The aim is to establish, by CHGNet 0.3.0 calculations in the chgnet package, the biaxial strain in the (0001) plane at which the mean nearest-neighbour distance of Hf2TiN3 (P-3m1) equals 2.191 Å to within 0.001 Å. Calculations can only be run at the following settings: -4.5, -3, -1.5 and 0 %.

The initial run was made at -3 % and gave 2.197 Å. With the current result too high, the search moves to -4.5 %, because stretching a crystal usually moves its atoms apart. The new value is 2.191 Å. That is close enough to the target, and the search stops at this point.